Which of these 12 crystals of two elements has a volume per atom of 30.13 Å³, to within 1.00 Å³? We work through them one at a time with r2SCAN in VASP.

For every candidate we already know the mean atomic mass. It is listed below.

```
candidate    structure  mean atomic mass (u)
LaSb         rock salt                   130
GaIn       zinc blende                    92
Zr3S            P6_322                    76
MgO            WC type                    20
Si3N4           P6_3/m                    20
MgB          CsCl type                    18
CuPb           WC type                   135
SiS2            P2_1/c                    31
ScZr           WC type                    68
PbTe               R3m                   167
Te2S3            P-3m1                    70
SrO          NiAs type                    52
```

A useful guide for crystals of two elements: in earlier results, a higher mean atomic mass mostly came with a larger volume per atom. We choose candidates with this in mind.

Our first calculation is for Si3N4: 10.39 Å³. Below target, so we go to LaSb, whose mean atomic mass is higher at 130 u. Result: 35.31 Å³. Drawing a straight line through the last two points, we expect the target near a mean atomic mass of 107 u. So we take GaIn (92 u) and get 30.27 Å³. That meets the target of 30.13 Å³ within the tolerance, and the search stops here.